Which of these 12 crystals of space group P-4m2 that contain fluorine has a mean nearest-neighbour distance of 2.114 Å, within 0.030 Å? I answered this with PBEsol calculations in GPAW 26.7.0, one candidate after another.

The mean atomic mass is already known for every candidate and is listed below.

```
candidate       mean atomic mass (u)
HfTiN2F2                        48.7
Lu3Si2F                        100.0
Y3Ge2F                          71.8
Cs3RbAg2Bi2F12                  67.3
CsRb3Ag2Bi2F12                  62.5
Ti2HF                           28.9
Y3SiGeF                         64.4
Ba2Na2H3F3                      38.1
CsKAl2F8                        31.5
Y3Si2F                          57.0
Zr2HF                           50.6
HfSnN2F2                        60.5
```

Among crystals of space group P-4m2 that contain fluorine, a higher mean atomic mass has mostly gone with a larger mean nearest-neighbour distance in earlier results, so I let that guide which candidate to try.

I start with CsKAl2F8, which gives 1.897 Å. The result is too low. Next is HfTiN2F2, whose mean atomic mass is higher at 48.7 u, and it gives 2.101 Å. This is the crystal I was looking for.